I search for the strain along [0001] under uniaxial stress that gives HfB2 (P6/mmm) a density of 11.40 g/cm³, within 0.01 g/cm³. The runs use SCAN in GPAW. I can run the calculations at -1.6, -0.8, 0, +0.8 and +1.6 % and at no other settings.

At 0 %, the first run comes out at 11.35 g/cm³. At this point the result is too low, and stretching a crystal usually lowers its density. That points to −0.8 %, and the run there gives 11.40 g/cm³. This lies within the tolerance, so I stop the search.